Out of 16 crystals of space group Cmmm, the goal is one with a maximum instantaneous d-shell moment of 1.36 μB, within 0.07 μB. Candidates are calculated one after another with PBEsol+DMFT in w2dynamics 1.1.5 on the bands of Quantum ESPRESSO 7.5. Before these calculations, the structures had been relaxed with a different method, r2SCAN. The DMFT results are for the paramagnetic state at 600 K. Here are the maximum lasting d-shell moments of the candidates, taken from calculations done before:

<table>
<tr><th>candidate</th><th>max. lasting moment of a d shell (μB)</th></tr>
<tr><td>PdPt3</td><td>0.1</td></tr>
<tr><td>ZnFe5</td><td>2.1</td></tr>
<tr><td>Ba3Co</td><td>0.6</td></tr>
<tr><td>CoIr2Sn3</td><td>0.3</td></tr>
<tr><td>ZrTaCo4Si4</td><td>0.1</td></tr>
<tr><td>Mn3GaCo4</td><td>3.3</td></tr>
<tr><td>SrCu3O4</td><td>0.5</td></tr>
<tr><td>Hf2NbN</td><td>0.1</td></tr>
<tr><td>Ta2PdO6</td><td>1.6</td></tr>
<tr><td>Sr3Ca3V4O14</td><td>0.6</td></tr>
<tr><td>Sr4TiRuO8</td><td>1.7</td></tr>
<tr><td>In3Ni2Au</td><td>0.1</td></tr>
<tr><td>VIrO4</td><td>1.7</td></tr>
<tr><td>AlMo</td><td>0.1</td></tr>
<tr><td>V4C3O</td><td>0.1</td></tr>
<tr><td>GaFe5</td><td>2.2</td></tr>
</table>

Among crystals of space group Cmmm, a larger maximum lasting d-shell moment has mostly gone together with a larger maximum instantaneous d-shell moment in earlier results, and we can use that to pick candidates.

I started with Sr4TiRuO8, which gives 2.02 μB.

The result is above the target, so I moved to a crystal with a smaller maximum lasting d-shell moment, namely Sr3Ca3V4O14 (0.6 μB). That gives 1.63 μB.

To bring the value down, the next candidate needs a smaller maximum lasting d-shell moment. That is CoIr2Sn3, with 0.3 μB, which gives 1.40 μB.

So this crystal is the one, found after three runs.